Question: which of 12 crystals of space group I-4m2 has a bulk modulus of 35 GPa, within 5 GPa? The bulk modulus is calculated for one candidate at a time with PET-OMat-S in UPET. Known mean nearest-neighbour distance per candidate, taken from previous calculations:

```
candidate   mean nearest-neighbour distance (Å)
Al3As2P                                   2.439
CaZnNiP2                                  2.516
AlGa2As2N                                 2.272
Mg5Se3S2                                  2.527
Al5In2N7                                  1.953
ZnCd2Te3                                  2.781
In3AsP2                                   2.603
Zn2Cd3TeS4                                2.497
ZrTaCoSi2                                 2.500
Ga2InSbAs2                                2.583
Cd2HgTe2Se                                2.792
Sc5In2N7                                  2.126
```

Among crystals of space group I-4m2, those with a larger mean nearest-neighbour distance have mostly had a lower bulk modulus in earlier results. The choice follows this trend. For Zn2Cd3TeS4, calculated first, the result is 53 GPa. Since the value is above the target, In3AsP2 follows, with its larger mean nearest-neighbour distance of 2.603 Å. It gives 54 GPa. In3AsP2 does not follow the rule of thumb: its result is further from the target. Other factors besides the mean nearest-neighbour distance play a part. A larger mean nearest-neighbour distance should lower the result. Candidate ZnCd2Te3 (2.781 Å) gives 37 GPa. The target was 35 GPa, and this crystal meets it. Search stopped after three runs.